Here the aim was a formation energy of -0.723 eV/atom, within 0.020 eV/atom, among 10 crystals of space group I4mm. Each candidate was calculated in turn at the rev-vdW-DF2 level in CP2K.

The mean nearest-neighbour distance of each candidate, known from earlier calculations, is listed in the following table.

```
candidate    mean nearest-neighbour distance (Å)
LaRhSn3                                     2.78
Sc2Hf2CuAg3                                 2.87
Hg2IF                                       2.42
Hg2IBr                                      2.69
LaRhGe3                                     2.61
Sc2Hf2Cu3Ag                                 2.81
LaGa3Rh                                     2.63
LaRhSi3                                     2.55
WSiGe                                       2.64
Hg2ICl                                      2.62
```

The choice of the next candidate was based on earlier results for crystals of space group I4mm, in which a larger mean nearest-neighbour distance mostly accompanies a higher formation energy.

We began with WSiGe, whose formation energy comes out as -0.013 eV/atom.

With the value above the target, we turned to Hg2IF, whose mean nearest-neighbour distance is smaller at 2.42 Å, giving -0.738 eV/atom.

This value for Hg2IF, -0.738 eV/atom, meets the target, completing the search.